### Selection of a crystal by volume per atom from crystals of space group P-43m

Target: a volume per atom of 10.847 Å³, within 0.500 Å³. Candidates: 10 crystals of space group P-43m. Method: PBEsol in GPAW, one candidate per run.

Known beforehand for all candidates is the mean atomic mass, given here:

| candidate | mean atomic mass (u) |
|---|---|
| AlIn3N4 | 53.4 |
| ZrNF | 41.4 |
| Mg3SbAsP4 | 43.7 |
| Si3PbC4 | 42.4 |
| H4BrN | 16.3 |
| Cu4HN | 44.9 |
| Zn3CuS4 | 48.5 |
| Sn5C3 | 78.7 |
| GaAl3As4 | 56.3 |
| Zn4TeSe3 | 78.3 |

Earlier results for crystals of space group P-43m show that those with a higher mean atomic mass mostly have a larger volume per atom. This guides the choice of candidates.

First, AlIn3N4 is calculated. Result: 14.036 Å³. Too high. A crystal with a lower mean atomic mass is chosen, Si3PbC4 (42.4 u), and gives 11.954 Å³. The last two results define a straight line that reaches the target at a mean atomic mass of about 36.6 u. The next candidate, ZrNF (41.4 u), gives 11.668 Å³. The result exceeds the target. Next comes H4BrN, whose mean atomic mass is lower at 16.3 u. Result: 10.355 Å³. This crystal is the one sought, and the search stops after four runs.